**Screening films that contain nickel for a set surface energy**

Which of 10 films that contain nickel has a surface energy of 2.11 J/m², within 0.05 J/m²? We calculate the surface energy with PW91 in SIESTA, one candidate at a time. The table below gives the mean nearest-neighbour distance for each candidate, taken from earlier calculations.

```
candidate       crystal structure    film  mean nearest-neighbour distance (Å)
NiCu2(001)                 I4/mmm   5.3 Å                                 2.49
NiIrGe2(010)               P2_1/m   3.6 Å                                 2.39
ZrNi(001)                    Cmcm   8.1 Å                                 2.57
Ni3Mo(100)                   Pmmn   6.4 Å                                 2.49
Co2NiIr(110)                 Pmmm   4.2 Å                                 2.46
Al3Ni2(0001)                P-3m1  19.6 Å                                 2.45
NiW(101)                   P4/mmm  10.8 Å                                 2.61
Ni2CuIr(110)                 Pmmm   8.4 Å                                 2.54
Li2NiAuO4(100)              I-4m2   4.3 Å                                 1.95
NiSi(001)                   P2_13   4.5 Å                                 2.31
```

Earlier results for films that contain nickel show that those with a larger mean nearest-neighbour distance mostly have a higher surface energy as well. We use this to guide the choice among the candidates.

First up is NiSi(001). Its surface energy is 1.08 J/m².

Too low. The next candidate should have a larger mean nearest-neighbour distance, so we pick ZrNi(001), with 2.57 Å, and get 2.09 J/m².

This crystal matches the target of 2.11 J/m², so the search ends after two runs.